Here it is shown how the pressure can be found at which the minimum direct gap of ScAl2GaN4 (P-42m) equals 3.528 eV to within 0.020 eV. Each run is a calculation with PBE in GPAW 26.7.0. For this question, the settings at which runs can be carried out are 0, 5, 10 and 15 GPa, and no others.

At 15 GPa, the first run gives 3.624 eV. The search was started at an extreme setting, and the result came out too high. Only one direction is left open. With 5 GPa, the next run yields 3.350 eV.

From the last two runs, a straight line gives about 11.5 GPa for the target. The closest available setting, 10 GPa, is chosen, and 3.530 eV is found. The result is close enough to the target, 3.528 eV, and no further runs are needed. In total, three runs were made.